Task: among 14 films with (0001) faces, find one with an ionisation energy of 7.00 eV, within 0.20 eV. The ionisation energy is calculated one candidate at a time with r2SCAN in VASP 6.6.1. Before these calculations, all structures had been relaxed with PBEsol.

Known from earlier calculations, the band gap values of the candidates are as follows.

```
candidate         crystal structure                    film  band gap (eV)
CO2(0001)                    P3_121                   4.6 Å            6.1
GeSn(0001)                     R-3m        21.2 Å, H-capped            0.2
Lu2O3(0001)                   P-3m1                  11.3 Å            4.7
Ba3GaN3(0001)                     –  8 Å, Ga at the surface            0.9
SiO2(0001)                   P3_121                   5.5 Å            4.1
Al3InO6(0001)                     –  9 Å, In at the surface            2.5
SnO2(0001)                   P3_121                   6.3 Å            1.9
Rh2O3(0001)                    R-3c                   9.2 Å            0.7
In2O3(0001)                    R-3c                   9.7 Å            1.9
GdCl3(0001)                  P6_3/m                   6.1 Å            2.8
Na3P(0001)                 P6_3/mmc                  17.5 Å            0.9
GeO2(0001)                   P3_221                   5.7 Å            2.6
Ge15As2N18(0001)                  –  8 Å, As at the surface            1.2
Te(0001)                     P3_221                  11.9 Å            0.3
```

Earlier results for films with (0001) faces show that a larger band gap mostly goes with a higher ionisation energy. This guides the choice.

1. Starting with Na3P(0001) gives 2.69 eV.
2. The last result is below the target, so the search moves to a larger band gap. Lu2O3(0001), with 4.7 eV, gives 6.99 eV.

Lu2O3(0001) meets the target with 6.99 eV, after two runs.